We want the strain along [001] under uniaxial stress that brings the band gap of Mg2AlGaIn2O8 (Pm) to 2.109 eV, with a tolerance of 0.007 eV. To find it, we run calculations with PBE in Quantum ESPRESSO 7.5 at several settings. The available settings are limited to 0, +1, +2 and +3 %.

As a starting point we take +2 %, which gives 2.124 eV. Too high so far. To see which way the value moves, we make a second run at 0 %, which gives 2.186 eV. The direction was wrong, so the next setting is +3 %, on the other side. The result is 2.091 eV. The search ends without a match. The target of 2.109 eV falls between +2 % and +3 %, two neighbouring settings, and neither is close enough. The better of them is +2 %, at 2.124 eV. A straight line between their results crosses the target at about +2.5 %.

The runs described above are summarised below, from first to last.

\begin{tabular}{lr}
\hline
strain (\%) & band gap (eV) \\
\hline
2 & 2.124 \\
0 & 2.186 \\
3 & 2.091 \\
\hline
\end{tabular}